## Cr3Ga (Pm-3n) and the share of Cr replaced by Nb needed for a target volume per atom

We look for the share of Cr replaced by Nb that brings the volume per atom of Cr3Ga (Pm-3n) to 14.37 Å³, within 0.30 Å³, using PBEsol calculations in GPAW. Only the settings 0, 33.3, 50, 83.3 and 100 % are available for calculation.

A first calculation at 100 % yields 16.76 Å³. No setting lies past the first one, and that first run gives a value that is too high. The search therefore turns to the remaining side and tries 83.3 %, which produces 16.04 Å³. A linear estimate places the target around 45 %. We take the nearest setting, 50 %, and obtain 14.31 Å³. This one is within the tolerance, and the search finishes.

For reference, the table gathers all of these runs in the order they happened.

```
share replaced (%)  volume per atom (Å³)
100                                16.76
83.3                               16.04
50                                 14.31
```